# The minimum direct gap of crystals that contain silicon and the choice of a candidate

Which of 10 crystals that contain silicon has a minimum direct gap of 4.03 eV, within 0.20 eV? The minimum direct gap is calculated with HSE03 in VASP 6.6.1 for one candidate at a time. Relaxation of the crystal structures had been done with PBEsol before the present calculations.

The candidates and their known mean atomic masses are as follows.

```
candidate  structure  mean atomic mass (u)
HfSi4GeN8         Pm                  34.0
HfSiO4         F-43m                  45.1
Si2Sn          I-4m2                  58.3
Cr2WSi6         C222                  50.7
TiSiO4          Cmmm                  23.3
Zr2HfSiO8      I-42m                  43.1
Si2GeSnO8      P-4m2                  31.3
Hf3Si3N8         P-6                  52.3
Si3N4          I-43d                  20.0
WMoSi4            P2                  65.4
```

Among crystals that contain silicon, a higher mean atomic mass has mostly gone together with a smaller minimum direct gap in earlier results, and the choice of candidates follows this trend.

The search starts with Si2Sn, which gives 0.68 eV.

Since the value is too low, HfSi4GeN8 is chosen next for its lower mean atomic mass of 34.0 u. It yields 3.99 eV.

It is thus the crystal that was looked for.